### Searching over the biaxial strain in the (11-20) plane for a chosen transverse speed of sound of AlBN2 (R3m)

At what biaxial strain in the (11-20) plane does AlBN2 (R3m) get a transverse speed of sound of 6.410 km/s, within 0.010 km/s? Calculations with PBEsol in Quantum ESPRESSO answer that. The available runs are at -3, -2, -1 and 0 %, and computing at any other setting was not possible.

Starting at 0 %, the result is 6.514 km/s.

With the first run at the end of the range already too high, the search could only move one way. Running −1 % gave 6.483 km/s.

The last two results, joined by a straight line, hit the target at roughly −3.4 %. So next is −3 %, giving 6.281 km/s.

Based on a straight line through the previous two runs, about −1.7 % should do it. Running at −2 %, the nearest option, gives 6.405 km/s.

With that, the target is met within tolerance and no further runs are needed.